For SnO2 (rutile), the strain along [001] under uniaxial stress is sought at which the minimum direct gap equals 2.724 eV within 0.020 eV. All runs use HSE06@PBE in GPAW. Structural relaxation preceded these calculations and was done with PBEsol. Of all possible settings, only -3, -1.5, 0, +1.5 and +3 % are covered by calculations.

At -1.5 %, the starting point, the result is 2.829 eV.
Since one run cannot show the direction, a second is made at -3 % after this high value. It returns 2.932 eV.
On a straight line through the previous two results the target falls at about 0.0 %. Running at 0 %, the nearest setting, gives 2.724 eV.
The search is complete after three runs, since the result lies within the tolerance.